Exercise: at which share of Si replaced by Sn does the density of Si (diamond) reach 5.168 g/cm³, within 0.100 g/cm³? Calculations with PBEsol in GPAW 26.7.0 answer this. Only the settings 0, 37.5, 62.5, 87.5 and 100 % can be used for runs.

The first run, at 0 %, gives 2.317 g/cm³. An end setting was used first and its value is too low. Only one side is left to search, and 37.5 % comes next, with 4.122 g/cm³. A straight line through the last two runs reaches the target at about 59 %. The nearest available setting is 62.5 %, which gives 4.904 g/cm³. The last step pointed the right way but stopped short. At 100 %, further on, the result is 5.684 g/cm³. The target lies between the results at 62.5 % and 100 %, so 87.5 %, between the two, comes next. It gives 5.475 g/cm³. Result: no setting found. The neighbours 62.5 % and 87.5 % bracket 5.168 g/cm³, both outside the tolerance, and 62.5 % comes closer, at 4.904 g/cm³. Interpolating linearly, 5.168 g/cm³ would be reached at about 74 %.